Which of these 10 crystals of four elements has an effective electron mass of 0.5 mₑ, within 0.1 mₑ? We find out by calculating one candidate after another with PBE+D3(BJ) in VASP. The crystal structures were relaxed beforehand with PBE, a different method from the one used here.

Earlier calculations give the band gap for each candidate, as follows.

| candidate | band gap (eV) |
|---|---|
| NaBiSeS (Pmn2_1) | 0.917 |
| In2SiGeO7 (Imma) | 1.348 |
| In4SiGe3O14 (R-3m) | 1.149 |
| Mg2Ge2As3P (C2) | 0.782 |
| In2Ag3BiO6 (C2/m) | 1.782 |
| Zn3TeSeS (Cm) | 0.971 |
| BaSr3Cl4F4 (I4mm) | 5.758 |
| Na2Li2Se3S (P3m1) | 0.480 |
| NaLi5CdCl8 (Immm) | 4.180 |
| CsRbSn2Br6 (P4/mmm) | 0.652 |

The choice is guided by earlier results for crystals of four elements, in which a larger band gap mostly meant a larger effective electron mass.

First candidate: In2SiGeO7. Its effective electron mass comes out at 0.2 mₑ.

Below target. Next is NaLi5CdCl8, with a larger band gap of 4.180 eV. Result: 0.5 mₑ.

This is the crystal that was sought, with a value matching 0.5 mₑ.